To find which of 11 crystals with the rock-salt structure has a longitudinal speed of sound of 10.339 km/s within 0.200 km/s, calculations with MACE-MPA-0 in MACE were carried out candidate by candidate.

For each candidate, the mean nearest-neighbour distance is known from previous calculations and is shown in the table below.

| candidate | mean nearest-neighbour distance (Å) |
|---|---|
| ThC | 2.67 |
| AuS | 2.64 |
| VC | 2.08 |
| PbTe | 3.28 |
| LaBi | 3.34 |
| AsTe | 2.96 |
| ScP | 2.66 |
| InAs | 2.86 |
| GaN | 2.13 |
| ScS | 2.60 |
| AlAs | 2.64 |

For crystals with the rock-salt structure, earlier results indicate that the longitudinal speed of sound is mostly lower where the mean nearest-neighbour distance is larger. This was taken into account when the candidates were chosen.

The first candidate is AlAs, whose longitudinal speed of sound was calculated as 5.369 km/s. This result is too low, so a candidate with a smaller mean nearest-neighbour distance was taken next: VC, with a mean nearest-neighbour distance of 2.08 Å. It gave 10.277 km/s. This crystal is thus the one that was looked for, and no further candidates were calculated.